The biaxial strain in the (001) plane at which the volume per atom of Hg4Se3S (P-43m) attains 28.26 Å³, to within 0.03 Å³, is to be determined. For this purpose, calculations are carried out with PBEsol using Quantum ESPRESSO 7.5. The settings open to calculation are restricted to -2.4, -1.2, 0, +1.2 and +2.4 %.

A value of 28.15 Å³ results from the first run, at +1.2 %. The value obtained so far is too low. Since stretching a crystal usually gives it more volume, the next run is made at +2.4 %, which gives 28.27 Å³. Since this falls within the tolerance, the search is complete, two runs having been made. If the runs are interpolated, exactly 28.26 Å³ corresponds to about +2.30 %.